### Setting the strain normal to the plane of LiGa2Ir (Heusler) through the biaxial strain in the (001) plane

The aim here is to find the biaxial strain in the (001) plane at which LiGa2Ir (Heusler) has a strain normal to the plane of -2.367 %, within 0.500 %, using r2SCAN calculations in GPAW. The workflow supports runs at the following settings only: -3, -1.5, +1.5 and +3 %.

We start at +3 %, which gives -4.404 %. At this point the result is too low. It is known that a crystal that is stretched in a plane usually gets thinner across it, so the search moves to +1.5 %, obtaining -2.453 %. The result is close enough to -2.367 %, and the search stops here after two runs.